Among 13 crystals that contain arsenic, we look for one whose minimum direct gap equals 1.40 eV to within 0.06 eV. The minimum direct gap is calculated with PBE+D4 in CP2K 2026.2, one candidate after another. All crystal structures had first been relaxed with PBE, and the calculations were then carried out on those structures.

The table below lists the mean atomic mass of every candidate, which is known in advance.

| candidate | structure | mean atomic mass (u) |
|---|---|---|
| AlAs | wurtzite | 50.95 |
| AlGa2As3 | P3m1 | 65.20 |
| Ba4MgZnAs4 | I222 | 93.87 |
| GaCuAsCl | Cc | 60.91 |
| Al5GaAs6 | Pmm2 | 54.51 |
| GaCuAsBr | R3m | 72.02 |
| Sr4As2O | I4/mmm | 73.76 |
| AlGa3AsP3 | Cm | 50.50 |
| Ga3As2P | Imm2 | 65.00 |
| AlAs | zinc blende | 50.95 |
| GaAlAs2 | P3m1 | 61.64 |
| Al5As3P2 | R3m | 42.16 |
| Al2Ga5InAs8 | Cm | 69.80 |

Our choice is guided by earlier results for crystals that contain arsenic, in which a higher mean atomic mass mostly went along with a smaller minimum direct gap. Our first choice is AlAs (wurtzite), for which we obtain 1.68 eV. Since the result is too high, Al5GaAs6 comes next. Its mean atomic mass of 54.51 u is higher. The calculation gives 1.41 eV. With this result inside the tolerance, we have found the crystal we were looking for.